### Which of the crystals that contain nickel has the wanted mean nearest-neighbour distance

Among 11 crystals that contain nickel, we look for one with a mean nearest-neighbour distance within 0.0100 Å of 2.3933 Å. Calculations with PBEsol in VASP 6.6.1 are run for one candidate at a time. For all candidates, the mean atomic mass is known in advance:

| candidate | structure | mean atomic mass (u) |
|---|---|---|
| NiCuIrRu | F-43m | 103.9 |
| FeNi2Au | R-3m | 92.6 |
| In2NiCu2Ag3 | R3m | 92.4 |
| Co2NiPtSi8 | C2/m | 49.7 |
| FeCo3Ni3Pt | P-4m2 | 75.5 |
| Co2NiPtSi2Ge2 | P4mm | 71.6 |
| Co3NiRu | R3m | 67.3 |
| ZrGaNi2 | Heusler | 69.6 |
| Ti2MnAl2FeNi2 | P-4m2 | 47.2 |
| CoNi | CsCl type | 58.8 |
| Al2NiB6 | C2/m | 19.7 |

The choice is guided by earlier results for crystals that contain nickel, in which a higher mean atomic mass mostly comes with a larger mean nearest-neighbour distance. Our first choice is FeCo3Ni3Pt, and its mean nearest-neighbour distance is 2.4728 Å. Too high. A lower mean atomic mass should help, so the next candidate is Co3NiRu, with a mean atomic mass of 67.3 u. It gives 2.4589 Å. From a straight line through the two latest results, we expect the target near a mean atomic mass of 28.6 u. The nearest remaining candidate is Al2NiB6, with 19.7 u, which gives 1.9135 Å. The linear estimate from the last two results is a mean atomic mass of about 61.6 u. Of the crystals left, CoNi, at 58.8 u, is nearest, and it gives 2.3908 Å. This is the crystal we were looking for, so the search ends here.